Here is our question. At which thickness of a film with (11-20) faces does the surface energy of InCuAg2 (P3m1) reach 0.720 J/m², within 0.002 J/m²? We answer it with PBEsol calculations in GPAW. Keep in mind that only a few settings are available. They are 4.5, 6, 7.4 and 8.9 Å.

First we try 4.5 Å. We obtain 0.913 J/m². The first run sat at one end of the range of settings, and its result came out too high. That leaves settings on one side only. The next run, at 7.4 Å, gives 0.719 J/m². That is what we wanted. The target of 0.720 J/m² is reached within the tolerance, and the search ends after two runs.